The question: which of 9 crystals of space group P-6m2 has a maximum zone-centre phonon frequency without LO shift of 622.69 cm⁻¹, within 10.00 cm⁻¹? The maximum zone-centre phonon frequency without LO shift is calculated with MACE-MPA-0 in MACE, for one candidate at a time.

Earlier calculations give the volume per atom of each candidate. They are listed below.

```
candidate   volume per atom (Å³)
NiCu2Se3                  19.654
NiAuPd2Ge2                15.317
TaNb4C2N3                 11.250
K3BrCl2                   34.646
WMo3N4                     9.929
Ca4As2Se                  36.567
HfTa6SiC4                 13.492
TiCo4Ge                   11.922
TaMnFe4                   12.524
```

Earlier results for crystals of space group P-6m2 show a pattern. Those with a larger volume per atom mostly have a lower maximum zone-centre phonon frequency without LO shift. This guides our choice.

First up is TaMnFe4, with a result of 294.34 cm⁻¹. That is too low. So we pick a crystal with a smaller volume per atom: WMo3N4, whose volume per atom is 9.929 Å³. It gives 620.84 cm⁻¹. This is the crystal we were looking for.